Search among crystals of space group P4_2/nmc for a given lattice parameter a

One candidate at a time, rVV10 calculations in the unnamed code give the lattice parameter a of 10 crystals of space group P4_2/nmc, until one reaches 3.40 Å within 0.04 Å.

Each candidate's mean atomic mass is already available, as listed below.

```json
[
  {"candidate": "CdI2", "mean atomic mass (u)": 122.07},
  {"candidate": "MgI2", "mean atomic mass (u)": 92.70},
  {"candidate": "SnS2", "mean atomic mass (u)": 60.94},
  {"candidate": "PbS2", "mean atomic mass (u)": 90.44},
  {"candidate": "GeS2", "mean atomic mass (u)": 45.58},
  {"candidate": "SiS2", "mean atomic mass (u)": 30.74},
  {"candidate": "ZnI2", "mean atomic mass (u)": 106.39},
  {"candidate": "HgI2", "mean atomic mass (u)": 151.46},
  {"candidate": "CuI2", "mean atomic mass (u)": 105.78},
  {"candidate": "ZrSe2", "mean atomic mass (u)": 83.06}
]
```

For crystals of space group P4_2/nmc, earlier results show mean atomic masses and lattice parameters a rising together in most cases, and the choice of candidates follows this.

The first candidate is MgI2, with a lattice parameter a of 4.35 Å. Too high, so we move to a lower mean atomic mass: SiS2, with 30.74 u, gives 3.40 Å. The result meets the target of 3.40 Å within tolerance, and the search ends with this crystal after two runs.